**Picking one of the crystals of space group C2/m by its mean nearest-neighbour distance**

The goal is a mean nearest-neighbour distance of 2.308 Å, within 0.040 Å. The candidates are 10 crystals of space group C2/m. We calculate them one after the other with PET-OMat-S, using UPET 0.3.1. Each candidate has a known mean atomic mass. You find it in the following table.

```
candidate,mean atomic mass (u)
Fe5SnN6,40
Al3Cu4,48
CsRbLu2Se4,111
Sc2Ti2O7,27
CoCu,61
Ba5SeS4,89
TaNb2W3,153
Sc2Al3InN6,31
SnPb4Te3S2,139
TaW2Si6,80
```

For crystals of space group C2/m, earlier results show that a higher mean atomic mass mostly goes with a larger mean nearest-neighbour distance. We use this to pick the next candidate.

Candidate 1 is Sc2Al3InN6. We get a mean nearest-neighbour distance of 2.004 Å. The result is too low. Next comes a crystal with a higher mean atomic mass. We take Al3Cu4 (48 u) and get 2.559 Å. We draw a straight line through the last two results. It points to a mean atomic mass of about 40 u. The closest remaining crystal is Fe5SnN6 (40 u). Its result is 2.010 Å. The search ends here without a match. From the results so far and the search rule, the wanted crystal should have a mean atomic mass between 40 u and 48 u. No untried candidate lies in that range. The closest result was for Al3Cu4, with 2.559 Å.